The question in this section is which of 11 sheets that contain tungsten has an effective hole mass of 0.48 mₑ, to within 0.02 mₑ. The effective hole mass was calculated one candidate at a time with PBE+D3(BJ) in GPAW. The following table shows the minimum direct gap of each candidate, which was obtained in earlier calculations.

\begin{tabular}{lrr}
\hline
candidate & form & minimum direct gap (eV) \\
\hline
W3Se2S4 & single layer & 1.85 \\
W2Se3S & single layer & 1.66 \\
WMoTe4 & single layer & 1.16 \\
WMoS4 & 3 layers & 1.57 \\
WMoO4 & single layer & 1.73 \\
W3TeS5 & single layer & 1.80 \\
WMoSe3S & single layer & 1.52 \\
WSe2 & 2 layers & 1.61 \\
WMoSe4 & 4 layers & 1.17 \\
WTeS & 3 layers & 1.53 \\
W3SeS5 & single layer & 1.89 \\
\hline
\end{tabular}

The choice of candidates was guided by earlier results for sheets that contain tungsten, in which a larger minimum direct gap is mostly accompanied by a smaller effective hole mass.

The calculation for WMoSe3S, the first candidate, gives 0.55 mₑ.

Since the result is too high, I moved to WSe2, whose minimum direct gap is larger at 1.61 eV, and this gives 1.14 mₑ.

Contrary to the rule of thumb, WSe2 is further from the target, so other factors besides the minimum direct gap must play a part. The search continues. Since the result is too high, I moved to W3SeS5, whose minimum direct gap is larger at 1.89 eV, and this gives 0.43 mₑ.

A linear estimate based on the last two results suggests a minimum direct gap of about 1.87 eV. Of the remaining crystals, W3Se2S4 (1.85 eV) lies nearest to this, and its result is 0.45 mₑ.

Since the result is too low, I moved to W3TeS5, whose minimum direct gap is smaller at 1.80 eV, and this gives 0.49 mₑ.

This lies close enough to the target of 0.48 mₑ, so the search ended with this crystal after five runs.